We looked for the strain along [0001] under uniaxial stress at which the volume per atom of ErSc (WC type) comes to 27.759 Å³, give or take 0.020 Å³. All runs were done with MACE-MPA-0 in MACE 0.3.16. Runs exist for -1.5, -0.75, 0, +0.75 and +1.5 % and for no other settings.

Starting at 0 %, we get 27.530 Å³.
The value so far is too low. Since stretching a crystal usually gives it more volume, the next setting to try is +1.5 %, which gives 27.753 Å³.
This lands within the tolerance around the target of 27.759 Å³, so no further runs are needed.